### Searching crystals that contain strontium for a given maximum zone-centre phonon frequency without LO shift

We search 12 crystals that contain strontium for a maximum zone-centre phonon frequency without LO shift of 314.61 cm⁻¹, within 30.00 cm⁻¹. The calculations use PET-OMat-S in UPET. One candidate is done at a time. We start from known values. Earlier calculations give the following mean nearest-neighbour distance for the candidates:

```
candidate,mean nearest-neighbour distance (Å)
Sr2SiCO6 (R32),1.66
SrCaTaRuO6 (F-43m),2.15
Ba3Sr3Ge2S2 (P-4m2),3.08
BaSrIn4Sb4 (P-3m1),3.01
K5Sr2Bi3 (I4/mmm),3.64
SrInH3 (cubic perovskite),2.30
BaSrCd4Sb4 (P2/m),3.04
Sr2ZnOsO6 (P4/mmm),2.11
BaSrMg4Sb4 (P2/m),3.01
Na3SrYSe4 (P-43m),2.85
SrZrNi10 (P6/mmm),2.47
Sr2Zr2Bi3Cl3 (Amm2),2.88
```

For crystals that contain strontium, a larger mean nearest-neighbour distance mostly goes with a lower maximum zone-centre phonon frequency without LO shift. We use this to pick the next candidate.

Start with BaSrMg4Sb4. Result: 252.86 cm⁻¹. The result is below the target. So the next pick is Sr2Zr2Bi3Cl3, with a smaller mean nearest-neighbour distance of 2.88 Å. It gives 253.14 cm⁻¹. The last result is too low. So a crystal with a smaller mean nearest-neighbour distance is next: Na3SrYSe4, with 2.85 Å. It gives 226.91 cm⁻¹. Na3SrYSe4 breaks the rule of thumb. Its result lies further from the target. Other factors besides the mean nearest-neighbour distance matter. The search continues. Since the result is too low, the next candidate has a smaller mean nearest-neighbour distance. This is SrInH3, with 2.30 Å. Its result: 293.68 cm⁻¹. The tolerance is met, so this is the crystal we wanted.